Among 10 crystals of space group P-1, one with a minimum direct gap of 0.38 eV is wanted. Results within 0.09 eV count as a match. The minimum direct gap comes from r2SCAN+D3(BJ) calculations in GPAW, done for one candidate after another. For each candidate, the formation energy is already known from earlier work. The table shows these values.

```
candidate  formation energy (eV/atom)
In2Ge4O11                       −1.64
Sn3Se4S2                        −0.50
MnS2                            −0.59
Ge3Se2S4                        −0.31
Sb2Te2Se                        −0.17
PBr2                            −0.53
Zr3Se2S4                        −1.79
PCl2                            −0.71
Al2Ge4O11                       −2.17
Hf3Se2S4                        −1.79
```

Earlier results for crystals of space group P-1 show a trend. Those with a higher formation energy mostly have a smaller minimum direct gap. We use this to guide the choice.

1. The search begins with In2Ge4O11. Its minimum direct gap is 1.64 eV.
2. The last result is above the target. So I looked for a higher formation energy. MnS2 has a formation energy of −0.59 eV/atom and gives 0.43 eV.

This crystal meets the target. No further candidates need to be checked.